For SiGeO4 (Fmmm), we look for the pressure that gives a volume per atom of 19.17 Å³, accepting a deviation of 0.10 Å³. The runs are done with GPAW at the PBE level. Each run must use one of the settings 0, 3, 6 and 12 GPa. Other settings are not available.

We start at 0 GPa and obtain 20.14 Å³.

Known from physics: pressure lowers the volume per atom. With the current value too high, the search moves to 6 GPa and obtains 19.13 Å³.

With this, the target of 19.17 Å³ is met within the tolerance, and the search stops.